Search among crystals of space group P4/mmm that contain oxygen for a target density

Target: a density of 4.325 g/cm³ (within 0.100 g/cm³) among 13 crystals of space group P4/mmm that contain oxygen. Candidates are calculated one at a time with MACE-MPA-0+D3(BJ) using MACE. Known values of mean atomic mass for all candidates:

```
candidate   mean atomic mass (u)
CaSc2HfO6                   40.4
Ce3HfO8                     60.6
KZr2BiO6                    52.7
KScHf2O6                    53.7
SrSc2HfO6                   45.2
NaLaHf2O6                   61.5
HfAl2PbO6                   53.6
BaSc2HfO6                   50.2
HfTi2Pb3O9                  69.3
MgZnO2                      30.4
Ba3Zr2SnO9                  57.1
KScZr2O6                    36.2
LiZr2BiO6                   49.4
```

Among crystals of space group P4/mmm that contain oxygen, a higher mean atomic mass has mostly gone with a higher density in earlier results. The choice of the next candidate relies on this, within crystals of space group P4/mmm that contain oxygen only.

The first candidate is KZr2BiO6, with a density of 6.083 g/cm³.

The next candidate, KScZr2O6, has a lower mean atomic mass of 36.2 u and gives 4.347 g/cm³.

This crystal is the one sought, and the search ends after two runs.